We ask at which biaxial strain in the (001) plane the minimum direct gap of W2MoO9 (Cmmm) reaches 1.090 eV, within 0.010 eV. PBEsol calculations in VASP 6.6.1 answer this. Calculations are available only at -1.6, -0.8, 0, +0.8 and +1.6 %.

A first run at 0 % yields 0.997 eV. The result is too low. To find the direction, we run at +1.6 % and obtain 0.889 eV. A straight line through the last two points meets the target near −1.38 %. We take −1.6 %, the nearest setting, which gives 1.086 eV. The tolerance is met, and the search ends here.